## Selection of a crystal from crystals of space group Amm2 that contain oxygen by its band gap

Which of 16 crystals of space group Amm2 that contain oxygen has a band gap of 4.68 eV, within 0.20 eV? The band gap is calculated for one candidate at a time, with r2SCAN in GPAW.

The following table lists the candidates together with their formation energy, taken from earlier calculations.

| candidate | formation energy (eV/atom) |
|---|---|
| MgZn3O4 | -1.91 |
| CaZn3O4 | -1.90 |
| KScSn2O6 | -2.18 |
| Ba2HfTiO6 | -3.50 |
| Sr2TaBiO6 | -2.60 |
| ScGe2BiO6 | -1.61 |
| ScSn2BiO6 | -1.69 |
| Ba3ZrTi2O9 | -3.44 |
| ScPb2BiO6 | -1.75 |
| ScTaPb2O6 | -2.58 |
| Hf2SnPb3O9 | -2.37 |
| ZrSiGe2O6 | -2.27 |
| W3MoO12 | -2.25 |
| Zr3HfO8 | -3.74 |
| KScPb2O6 | -1.62 |
| KScZr2O6 | -3.32 |

Among crystals of space group Amm2 that contain oxygen, a higher formation energy has mostly been found together with a smaller band gap in earlier results, and the selection was guided accordingly. The first candidate is KScSn2O6, and its band gap comes out as 2.09 eV. Since the value is too low, a candidate with a lower formation energy is chosen. KScZr2O6 (-3.32 eV/atom) gives 3.91 eV. A crystal with a lower formation energy is required, as the last value is too low. Zr3HfO8, whose formation energy is -3.74 eV/atom, yields 4.70 eV. The target of 4.68 eV is matched within the tolerance by this crystal, and the search was closed after three runs.